At which biaxial strain in the (0001) plane does W4TeSe7 (P3m1) have a mean nearest-neighbour distance of 2.574 Å? We accept a deviation of 0.002 Å. The calculations use PBE+D3(BJ) in VASP 6.6.1. The available settings are -3, -1.5, 0, +1.5 and +3 %. No other values can be used.

The search starts at 0 %, with a result of 2.553 Å. So far the result is too low. We use a known fact here: stretching a crystal usually moves its atoms apart. This points to +1.5 %, which gives 2.563 Å. A straight line through the last two runs reaches the target at about +3.1 %. The nearest available setting is +3 %. It gives 2.573 Å. This lies within the tolerance. The search took three runs.